The problem is to find the pressure at which the volume per atom of Ta4VC5 (C2/m) reaches 10.78 Å³, within 0.02 Å³. Calculations with PBE in VASP 6.6.1 are used to answer it. Only the settings 0, 3, 6 and 9 GPa may be used for runs. Intermediate values are not accessible.

We begin at 0 GPa, which yields 10.88 Å³.
As the value found so far is too high and pressure lowers the volume per atom, the search continues with 6 GPa. The result at this setting is 10.68 Å³.
Drawing a straight line through the two most recent points, we expect the target at roughly 3.0 GPa. The closest setting we can use is 3 GPa. It gives 10.78 Å³.
This value is close enough to 10.78 Å³, and the search is complete after three runs.